This search looks among 11 crystals of four elements for a formation energy of −2.11 eV/atom, within 0.10 eV/atom, calculating one candidate at a time with PBE in CP2K.

Each candidate's volume per atom, known from earlier calculations, is given in the following table.

| candidate | volume per atom (Å³) |
|---|---|
| NaLiSc2F8 (P2/m) | 12.2 |
| NaLaTi2O6 (Fm-3m) | 11.9 |
| Al8Sb4AsP3 (I-4m2) | 25.7 |
| LuYBiP (R3m) | 26.1 |
| LuGa2InO6 (P-3m1) | 12.3 |
| ZrNbSiN (R3m) | 14.9 |
| MgCd2Se2S (P-3m1) | 22.1 |
| Ba2TaBiO6 (Fm-3m) | 16.4 |
| YSc3InN5 (Cm) | 12.5 |
| Si3Ge4Sn2C (R3m) | 22.7 |
| Ti4Mo2BN (P-3m1) | 13.6 |

The choice is guided by earlier results for crystals of four elements: those with a larger volume per atom mostly have a higher formation energy.

1. Starting with Ti4Mo2BN, the formation energy comes out as −0.45 eV/atom.
2. Too high. Next comes NaLaTi2O6, whose volume per atom is smaller at 11.9 Å³, and it gives −2.99 eV/atom.
3. The last two results, joined by a straight line, suggest a volume per atom near 12.5 Å³. Next is YSc3InN5 (12.5 Å³), the closest remaining, with −1.44 eV/atom.
4. NaLiSc2F8 follows, as its volume per atom of 12.2 Å³ is smaller and the last result was too high. The result is −3.50 eV/atom.
5. Too low. Next comes LuGa2InO6, whose volume per atom is larger at 12.3 Å³, and it gives −2.16 eV/atom.

This is within the tolerance of the target, so this crystal is the one sought.